Question: which biaxial strain in the (001) plane gives Ge2PNO (Cc) a density of 3.83 g/cm³, to within 0.01 g/cm³? Runs with UPET at the PET-OMat-S level settle it. No setting other than 0, +1.2, +2.4 and +3.6 % can be run.

The run at +3.6 % comes first and gives 3.76 g/cm³.

+2.4 % is run next, because the value is too low and stretching a crystal usually lowers its density. It gives 3.84 g/cm³.

That is within tolerance, so no further run is needed. The search took two runs.

By interpolation, the value 3.83 g/cm³ itself lies at about +2.55 %.